At which biaxial strain in its plane does the mean nearest-neighbour distance of Al2GaInSe6 (single layer) reach 2.463 Å, within 0.001 Å? This section answers the question with PBE calculations in GPAW 26.7.0. Calculations are available only at 0, +1.2, +2.4 and +3.6 %.

At 0 %, the starting point, the value is 2.456 Å.

So far the value is too low. It is known that stretching a crystal usually moves its atoms apart. The next run accordingly used +1.2 % and obtained 2.463 Å. The target of 2.463 Å is met at +1.2 %, where the value is 2.463 Å. The search required two runs.